**Search over pressure for a given lattice parameter c of Cs2BaPbCl6 (P4/mmm)**

The question is which pressure brings the lattice parameter c of Cs2BaPbCl6 (P4/mmm) to 11.3194 Å, with a tolerance of 0.0500 Å. It is answered with PBE calculations in VASP. Results can be obtained for 0, 2, 4 and 6 GPa, and for no setting in between or beyond.

The first run, at 2 GPa, gives 11.4499 Å.

So far the result is too high. It is known that pressure usually shortens the lattice parameters. This points to 4 GPa as the next setting, and it gives 11.2156 Å.

The search ends without a setting inside the tolerance. Of the two neighbours 2 GPa and 4 GPa, which bracket 11.3194 Å, the closer result comes from 4 GPa, with 11.2156 Å. Interpolating linearly between them gives about 3.1 GPa.